There are 8 crystals that contain gallium to choose from. We want one whose Debye temperature is 272 K, to within 20 K. The Debye temperature is calculated for each candidate in turn, with VASP at the PBEsol level.

The table below shows the volume per atom for each candidate. These values come from earlier calculations.

```
candidate            volume per atom (Å³)
Ga2In3As5 (Imm2)                    25.91
GaAlN2 (I-42d)                      10.91
AlGaIn2N4 (P3m1)                    13.15
Mg4GaInAg2S8 (Amm2)                 22.41
NaGa2TlTe4 (I422)                   28.48
Al2GaB3N6 (Cm)                       8.22
GaAlN2 (Pmn2_1)                     10.91
Sc4GaN5 (I4/m)                      10.90
```

The choice is guided by earlier results for crystals that contain gallium. They show that a larger volume per atom mostly comes with a lower Debye temperature.

First up is AlGaIn2N4, with a Debye temperature of 486 K. The result is above the target. The next candidate should have a larger volume per atom. We take Mg4GaInAg2S8, whose volume per atom is 22.41 Å³, and get 271 K. This crystal meets the target of 272 K within the tolerance. We stop here, after two runs.